## Finding the pressure that gives CaSe (rock salt) a chosen Grüneisen parameter

We want to know at which pressure the Grüneisen parameter of CaSe (rock salt) comes to 1.40, allowing a deviation of 0.01. Calculations with PBEsol in Quantum ESPRESSO give the answer. The runs can only be made at the following settings: 0, 1, 2 and 4 GPa.

We start at 0 GPa. This gives 1.47.

The first run was made at an extreme setting, and the result was above the target. This leaves settings on one side only. We therefore try 2 GPa next and obtain 1.41.

Since this is close enough to 1.40, the search is complete.